## Screening crystals that contain selenium for a target band gap

We searched among 14 crystals that contain selenium for one with a band gap of 1.7 eV, within 0.1 eV, calculating the band gap with r2SCAN+D3(BJ) in GPAW for one candidate at a time. The geometries underlying these results were relaxed with r2SCAN in a preceding step. The known values of the mean atomic mass for the candidates are collected in the following table.

```
candidate            mean atomic mass (u)
Cu4TeSe5 (I4/m)                      77.7
CdCu2GeSe4 (I-42m)                   78.5
GaInSe3 (P6_3/mmc)                   84.3
Zn3SeS2 (P6_3mc)                     56.5
Zn2CdSeS2 (P3m1)                     64.4
GaCuSe2 (I-42d)                      72.8
GaAgHg2Se2S2 (Fmm2)                 100.1
Al2TeSeS (Cc)                        58.5
SrGeTeSe6 (P312)                     84.6
InSe (rock salt)                     96.9
Au4TeSe5 (I4/m)                     131.0
Ga2SeS2 (Imm2)                       56.5
CdHg4Se5 (Imm2)                     131.0
Li2MgSnSe2S2 (Pc)                    47.4
```

The choice of candidates was guided by earlier results for crystals that contain selenium, in which a higher mean atomic mass mostly goes together with a smaller band gap.

1. The search started with SrGeTeSe6, whose band gap comes out as 0.0 eV.
2. As the value lies below the target, the search continued with Li2MgSnSe2S2, which has a lower mean atomic mass of 47.4 u and gives 2.7 eV.
3. A straight line through the last two results puts the target at a mean atomic mass of about 61.2 u. Of the candidates left, Al2TeSeS comes nearest, with 58.5 u. It gives 3.0 eV.
4. Contrary to the rule of thumb, the result for Al2TeSeS moved away from the target, indicating that the mean atomic mass is not the sole factor, and the search continued with the remaining candidates. As the value lies above the target, the search continued with GaInSe3, which has a higher mean atomic mass of 84.3 u and gives 0.0 eV.
5. Going by a linear estimate through the last two results, the target lies at a mean atomic mass near 69.7 u. Among the remaining crystals, GaCuSe2 is closest with 72.8 u, and it gives 0.6 eV.
6. This is below the target, so we turned to a crystal with a lower mean atomic mass, namely Zn2CdSeS2 (64.4 u), which gives 1.7 eV.

This candidate is accordingly the crystal in question, which brought the search to an end.